# A crystal with a chosen mean nearest-neighbour distance from among crystals of space group I-4m2 that contain phosphorus

Among 13 crystals of space group I-4m2 that contain phosphorus, we look for a mean nearest-neighbour distance of 2.56 Å, allowing 0.01 Å. Candidates are calculated one after another with r2SCAN+D3(BJ) in GPAW 26.7.0. Each candidate's mean atomic mass is already available, as shown below.

```
candidate  mean atomic mass (u)
Ga3As2P                   65.00
In3As2P                   87.55
Al2GaP3                   36.10
Al3As2P                   43.63
In2TlP3                   87.82
AlGa2P3                   43.23
Al2GaAs2P                 50.75
Ga3SbP2                   65.48
AlGa2As2P                 57.87
B3AsP2                    28.22
Al2InAs2P                 58.27
Al2BAs2P                  40.93
Ga2TlP3                   72.79
```

We are guided by a trend from earlier results for crystals of space group I-4m2 that contain phosphorus: a higher mean atomic mass mostly comes with a larger mean nearest-neighbour distance.

The first candidate is B3AsP2, with a mean nearest-neighbour distance of 1.98 Å.

Since the value falls short, we try In2TlP3, whose mean atomic mass is higher at 87.82 u. It gives 2.55 Å.

That matches the target of 2.56 Å, so this is the crystal sought.